The question addressed here is what biaxial strain in the (001) plane gives Ta3Mo (P4/mmm) a volume per atom of 16.57 Å³, to within 0.02 Å³. Each step is a calculation with LDA, carried out in SIESTA. The available settings are limited to -2.25, -1.5, -0.75 and 0 %.

The search begins at -0.75 %, which yields 16.46 Å³.

The current value is too low, and stretching a crystal usually gives it more volume. The search therefore continued with 0 %, which produced 16.57 Å³.

This meets the target within the tolerance, and the search finished after two runs.